# Control of density in Ba2TiRuO6 (P4/mmm) by biaxial strain in the (001) plane

At which biaxial strain in the (001) plane does the density of Ba2TiRuO6 (P4/mmm) come to 6.637 g/cm³, within 0.007 g/cm³? This question is addressed by PBE calculations performed with SIESTA. The settings considered here are limited to -1.5, -1, -0.5 and 0 %.

Starting at 0 %, we obtain 6.594 g/cm³. The result to date is too low. It is established that stretching a crystal usually lowers its density, so the search continues with -0.5 %, for which a value of 6.640 g/cm³ is obtained. The target is reproduced within the tolerance, and the search terminates at this point. The interpolated setting for exactly 6.637 g/cm³ is approximately -0.467 %.